Target effective electron mass within a set of crystals of three elements

Goal: find which of 14 crystals of three elements has an effective electron mass of 0.29 mₑ, within 0.03 mₑ. Candidates are calculated one at a time with WC in SIESTA 5.4.2.

Earlier calculations give the following band gap for the candidates:

```
candidate,structure,band gap (eV)
SnC2O6,C2,2.383
SrHfO3,Imma,3.934
BaCu2O2,I4_1/amd,1.438
CsPbF3,cubic perovskite,2.757
TaFeSb,half-Heusler,0.842
Ge3Se2O4,C2,0.656
Ti3GeO8,Immm,1.246
CuAuI2,P3m1,0.508
Rb2SnCl6,Fm-3m,2.012
Mg2Cd3Te5,R3m,1.127
CaClF,P4/nmm,5.714
VPO5,C2/c,1.262
Zn3CdO4,Amm2,0.395
Ca2SO,Pmma,0.831
```

The choice is guided by earlier results for crystals of three elements: there, a larger band gap mostly means a larger effective electron mass.

Run 1, Ti3GeO8: 0.76 mₑ. Since the value is too high, we pick CuAuI2, whose band gap is smaller at 0.508 eV. The result is 0.09 mₑ. A straight line through the last two results puts the target at a band gap of about 0.728 eV. Of the remaining candidates, Ge3Se2O4 comes nearest (0.656 eV) and gives 0.28 mₑ. That matches the target of 0.29 mₑ, so this crystal is the one sought. The search ends after three runs.